This experiment determines, with PBE in GPAW 26.7.0, the shear strain between [001] and [110] at which LaAlO3 (cubic perovskite) has a minimum direct gap within 0.008 eV of 3.460 eV. Calculations can be carried out at the following settings only: 0, +1.12, +2.25 and +3.38 %.

At 0 % the first result is 3.610 eV. The first run used an end setting of the range and its result was too high, so only settings on one side remain. The next is +2.25 %, which gives 3.510 eV. Drawing a straight line through the two latest results puts the target near +3.4 %, so the next run is at +3.38 %. It gives 3.455 eV. This meets the target of 3.460 eV within the tolerance, and the search stops here.

The table below records every run in the sequence in which it was made.

| strain (%) | minimum direct gap (eV) |
|---|---|
| 0 | 3.610 |
| 2.25 | 3.510 |
| 3.38 | 3.455 |